**Candidates for a given Debye temperature among crystals of space group P4/mmm that contain oxygen**

The question addressed is which of 11 crystals of space group P4/mmm that contain oxygen has a Debye temperature of 554 K, within 20 K. The Debye temperature is calculated one candidate at a time with PBEsol in the unnamed code. Known values of the mean atomic mass are available for every candidate, as listed here.

```
candidate,mean atomic mass (u)
Ba2TiFeO6,47.44
HfTiCO,63.59
Y2Sc2O,56.74
SrCaRu2O6,42.58
ZnCdO2,52.45
Ca3MnO4,29.90
BaNaNb2O6,44.21
MgZrAl2O6,26.55
Ca3HgO4,48.10
CaZrAl2O6,28.13
SrZrAl2O6,32.88
```

In choosing candidates, use is made of earlier results for crystals of space group P4/mmm that contain oxygen, in which a lower Debye temperature was mostly found where the mean atomic mass was higher.

A first calculation was made for ZnCdO2, giving 396 K. The value is too low. The search moves to a lower mean atomic mass. For SrCaRu2O6, with 42.58 u, the result is 508 K. To bring the result up, a candidate with a lower mean atomic mass is needed. The next calculation is for SrZrAl2O6, with a mean atomic mass of 32.88 u, and gives 779 K. The search has been concluded without a match. On the basis of the results obtained so far and the rule used to guide the search, the wanted crystal is expected to have a mean atomic mass between 32.88 u and 42.58 u, but none of the untried candidates falls in that range. The closest result, 508 K, was obtained for SrCaRu2O6.